# Finding a crystal with a wanted longitudinal speed of sound among crystals that contain tellurium

The task is to find which of 12 crystals that contain tellurium comes to a longitudinal speed of sound of 4.9 km/s, allowing 0.1 km/s. The candidates are calculated with Stillinger-Weber in LAMMPS, one at a time.

Each candidate's mean atomic mass is known in advance and appears in the table below.

```
candidate,structure,mean atomic mass (u)
Zn4TeS3,Cm,61
Zn5HgTe6,Pm,108
Zn3Te2S,P3m1,81
Cd4TeSeS2,I-4,90
Zn2Cd3Te5,R3m,111
Hg3Te2S,I-4m2,148
ZnCd2Te3,Imm2,112
Zn3Cd3Te4SeS,P1,96
Hg4TeSe2S,P-42m,140
ZnCd2Te3,I-4m2,112
Cd3TeS2,I-4m2,88
Zn3CdHgTe5,Cc,115
```

Among crystals that contain tellurium, the longitudinal speed of sound has mostly been found to decrease as the mean atomic mass becomes higher in earlier results, so this helped decide which candidate to try next.

The first calculation is for Zn2Cd3Te5 and gives 3.6 km/s. The value is too low. The next choice is therefore Zn4TeS3, which has a lower mean atomic mass of 61 u, and its result is 5.4 km/s. A straight line through the two latest results points to a mean atomic mass near 75 u. The remaining candidate closest to this is Zn3Te2S (81 u). The calculation yields 4.9 km/s. The result is within the tolerance, which means this crystal is the answer, found after three runs.